**What biaxial strain in the (001) plane gives Ba4Sn5PbO15 (P4/mmm) the density we want?**

The aim is to find the biaxial strain in the (001) plane that gives Ba4Sn5PbO15 (P4/mmm) a density of 7.057 g/cm³, within 0.020 g/cm³. This is worked out with a series of calculations using PBE in VASP. Results can be obtained for -2, -1, 0, +1 and +2 % and nothing in between.

The first run, at -2 %, gives 7.450 g/cm³. With the current value too high, we can use a simple physical fact. Stretching a crystal usually lowers its density. Following this, the search moves to -1 % and obtains 7.350 g/cm³. On a straight line through the last two points, the target sits at about +1.9 %. The closest setting available is +2 %, with a result of 7.051 g/cm³. This is close enough to the target of 7.057 g/cm³, and the search stops.